Sought: one of 9 crystals of space group I4/mmm with a mean nearest-neighbour distance of 2.360 Å, within 0.010 Å. Candidates are calculated one at a time with MS0 in VASP. The mean atomic mass of each candidate is already known:

\begin{tabular}{lr}
\hline
candidate & mean atomic mass (u) \\
\hline
InSe & 96.9 \\
WSi2 & 80.0 \\
HfNi2Si2 & 70.4 \\
GaSe & 74.3 \\
As2SeO2 & 52.2 \\
HfCu2Si2 & 72.4 \\
LaPt2Si2 & 117.0 \\
Zr2N2O & 45.3 \\
AlSe & 53.0 \\
\hline
\end{tabular}

For crystals of space group I4/mmm, earlier results link a higher mean atomic mass to a larger mean nearest-neighbour distance in most cases. The choice follows this rule.

The search starts with Zr2N2O, which gives 2.038 Å. The value lies below the target, so WSi2 is chosen for its higher mean atomic mass, 80.0 u. It yields 2.595 Å. Drawing a straight line through the two most recent results points to a mean atomic mass of roughly 65.4 u. Among the candidates left, HfNi2Si2 lies closest, at 70.4 u, and its calculation returned 2.364 Å. That is close enough to the target, and this crystal is the one looked for.